# Control of in-plane stress in CaBr2 (Pnnm) by biaxial strain in the (100) plane

The task is to determine the biaxial strain in the (100) plane at which the in-plane stress of CaBr2 (Pnnm) reaches 0.74 GPa, within 0.08 GPa. This is addressed by calculations with PBEsol in VASP. Calculations are available only at the following settings: -2.4, -1.2, +1.2 and +2.4 %.

An initial run is made at -1.2 % and gives -0.40 GPa.
With the result too low, the next setting is chosen on the side indicated by physics: more stretching needs more tensile stress. The run at +1.2 % returns 0.37 GPa.
A linear estimate from the last two runs places the target near +2.4 %. The run is therefore made at +2.4 %, the closest available setting, and gives 0.73 GPa.
The result is close enough to the target, and the search stops after three runs.